This example searches 11 crystals of space group C2 that contain oxygen for a band gap of 5.255 eV, within 0.090 eV. Using GPAW with rSCAN, we calculate the candidates one by one. The crystal structures were relaxed beforehand with PBE, a different method from the one used for these values.

The following table lists the candidates together with their mean atomic mass, which is already known.

```
candidate      mean atomic mass (u)
LiAlAs2O7                      26.9
HfSiGe2O8                      40.0
Si2GeO6                        25.0
Si3GeO8                        23.7
ZrSiGe2O8                      32.7
Li4Hf2WMoO12                   42.8
Li2HfMoO6                      38.4
MgSc6HfO12                     33.2
Li2HfWO6                       47.2
TiSi3O8                        21.7
MgSc3HfIn3O12                  43.7
```

Earlier results for crystals of space group C2 that contain oxygen show that those with a higher mean atomic mass mostly have a smaller band gap, and this guides the choice of candidates. For the first candidate, Li2HfWO6, the band gap is 3.793 eV. That is too low, so the next candidate should have a lower mean atomic mass: MgSc6HfO12, at 33.2 u. It gives 4.337 eV. As the value falls short of the target, a crystal with a lower mean atomic mass is chosen next. This is Si2GeO6, at 25.0 u, and the result is 5.241 eV. That is close enough to 5.255 eV, and the search ends with this crystal.